Search among indium-doped crystals for a prescribed substitution energy

Which of 14 indium-doped crystals has a substitution energy of 1.05 eV within 0.07 eV? To answer this, the substitution energy was calculated candidate by candidate using PBEsol in VASP.

Values of the change in volume per atom from earlier calculations are collected below for all candidates.

```
candidate  crystal structure                                                               defect  change in volume (%)
AgAu                    R-3m                                           In-doped, cell of 32 atoms                   0.7
Ta6SnPb                 Pm-3                                           In-doped, cell of 32 atoms                  −0.3
SnPbSeS                  R3m                                           In-doped, cell of 28 atoms                  −0.6
GaAlAs2                P-4m2                                           In-doped, cell of 32 atoms                   1.4
SiGe3Sn2                P3m1                                           In-doped, cell of 24 atoms                  −0.2
Zr10Sn7                P-31m                                           In-doped, cell of 34 atoms                  −0.1
GaCuSe2                I-42d                                           In-doped, cell of 32 atoms                   1.4
CoSnO2                  R-3m                                           In-doped, cell of 28 atoms                  −0.4
MgZn2               P6_3/mmc                                           In-doped, cell of 36 atoms                   0.8
Si3N4                 P6_3/m                                           In-doped, cell of 28 atoms                   4.8
Ta6SiGe                 Pm-3                                           In-doped, cell of 32 atoms                   1.6
KCdSb                 P4/nmm                                           In-doped, cell of 24 atoms                   1.5
Mg3CdS4                  R3m  In-doped, −1.5% biaxial strain in the (111) plane, cell of 32 atoms                   1.0
MgZnO2                    Cm                                           In-doped, cell of 36 atoms                   2.4
```

Earlier results for indium-doped crystals show that those with a larger change in volume per atom mostly have a higher substitution energy. This trend guided the choice of candidates. For In-doped GaAlAs2, the first candidate, the calculated substitution energy is 0.30 eV. The result is too low. The next candidate, In-doped MgZnO2, has a larger change in volume per atom (2.4 %) and gives 1.04 eV. With this result within the tolerance, the search is complete. It required two runs.